I search for the share of Se replaced by S at which the volume per atom of Sb2TeSe2 (R-3m) comes to 26.2 Å³, accepting a deviation of 0.1 Å³. Each run is a PBE+D3(BJ) calculation in the unnamed code. Only the following settings can be computed: 0, 25, 50, 75 and 100 %.

Starting at 50 %, I get 27.1 Å³. This is too high, and one run does not tell me which way to go, so I try 0 %. It gives 27.9 Å³. Wrong direction. I switch to the other side, at 100 %, and find 26.2 Å³. This is within the tolerance, so the search ends here after three runs.